Which of the films that contain indium has the electron affinity we want

The question is which of 14 films that contain indium has an electron affinity of 2.4 eV, within 0.1 eV. I calculated the electron affinity for one candidate at a time, with PBEsol in VASP.

Here is the band gap of each candidate, taken from earlier calculations.

| candidate | crystal structure | film | band gap (eV) |
|---|---|---|---|
| LiInSi2O6(001) | C2/c | 7.6 Å | 1.568 |
| In2O3(0001) | R-3c | 4.8 Å | 1.209 |
| Sc2Al3InN6(10-10) | P31m | 14.8 Å | 2.106 |
| K2In3I5(001) | – | 12 Å, K at the surface | 1.978 |
| In5Bi2Sb3(110) | – | 12 Å, Bi at the surface | 0.457 |
| Ga3In2As3P2(010) | Imm2 | 4.1 Å | 1.131 |
| Al5InAs3P3(010) | Cm | 6.0 Å | 0.372 |
| AlInP2(010) | Cm | 8.0 Å | 1.782 |
| Ga3In2As5(11-20) | R3m | 6.2 Å | 0.276 |
| YSc2InN4(100) | I4/mmm | 9.3 Å | 0.914 |
| Al2Ga2InP5(11-20) | R3m | 3.9 Å | 1.930 |
| NaInS2(11-20) | R-3m | 5.7 Å | 1.431 |
| In5Sb3P2(110) | – | 12 Å, P at the surface | 0.312 |
| GaIn3N4(010) | Cm | 5.2 Å | 0.479 |

Among films that contain indium, a larger band gap mostly goes with a smaller electron affinity. That is what earlier results show. It guided my choice here.

The search began with In2O3(0001). That gives 4.4 eV.

The result is above the target. I moved to a crystal with a larger band gap, Sc2Al3InN6(10-10) with 2.106 eV. It comes out at 2.2 eV.

From the last two runs, a linear estimate gives a band gap of roughly 2.024 eV. K2In3I5(001) has 1.978 eV, the nearest of those left. The result is 2.4 eV.

That settles it, after three runs in total.